Target: a band gap of 2.008 eV for CsPbCl3 (cubic perovskite), within 0.007 eV. Variable: share of Cl replaced by Br. Method: r2SCAN in GPAW. Only the following settings are available: 0, 33.3, 66.7 and 100 %.

First run: 100 %, giving 1.992 eV. The first run used a setting at one end of the range. Its result was too low. Only settings on one side remain. The next run uses 66.7 % and gives 2.026 eV. No setting reaches 2.008 eV within the tolerance. The two neighbouring settings 66.7 % and 100 % give results on either side of it. Of these, 100 % is closer, with 1.992 eV. Drawing a straight line between the results gives roughly 84 %.